Here is how I looked for the pressure that brings the volume per atom of Ca (fcc) to 37.56 Å³, within 0.30 Å³. All runs used optB88-vdW in VASP 6.6.1. The setup allows runs at 0, 0.5, 1 and 2 GPa, but not at any other setting.

The run at 2 GPa came first, with 36.62 Å³. With the current value too low, and given that pressure lowers the volume per atom, the sensible next step was 0.5 GPa. It produced 39.26 Å³. Drawing a straight line through the last two results puts the target near 1.47 GPa, so I went to the closest setting, 1 GPa, and got 38.30 Å³. Neither of the adjacent settings 1 GPa and 2 GPa gets within the tolerance, although 37.56 Å³ lies between what they give. The best of them is 1 GPa, with 38.30 Å³. By linear interpolation the target would be reached at about 1.44 GPa, which is not one of the available settings.